**A search among crystals of two elements for a given band gap**

This search looks among 8 crystals of two elements for one with a band gap of 3.07 eV, within 0.20 eV. Candidates are calculated one by one with HSE06 in the unnamed plane-wave code. Before these calculations, the structures had been relaxed with r2SCAN+rVV10.

The following table lists the candidates with their mean atomic mass, known beforehand.

| candidate | structure | mean atomic mass (u) |
|---|---|---|
| PbS | rock salt | 119.6 |
| VSe2 | P6_3/mmc | 69.6 |
| MoSe2 | CdI2 type | 84.6 |
| WSe3 | Cmcm | 105.2 |
| WS2 | R3m | 82.7 |
| Sn2Te | Cmcm | 121.7 |
| CO2 | R-3c | 14.7 |
| CrCl3 | R-3 | 39.6 |

We choose candidates using a trend in earlier results for crystals of two elements. In these, the band gap is mostly smaller when the mean atomic mass is higher.

For MoSe2, the first candidate, the calculated band gap is 0.00 eV.

This is too low, so the next candidate has a lower mean atomic mass: CrCl3, with 39.6 u. It gives 3.86 eV.

Too high. A crystal with a higher mean atomic mass is next. VSe2 has 69.6 u and gives 0.63 eV.

The search ends without a match. From the results so far and the search rule, the wanted crystal should have a mean atomic mass between 39.6 u and 69.6 u. No untried candidate lies in that range. The closest result was that of CrCl3, at 3.86 eV.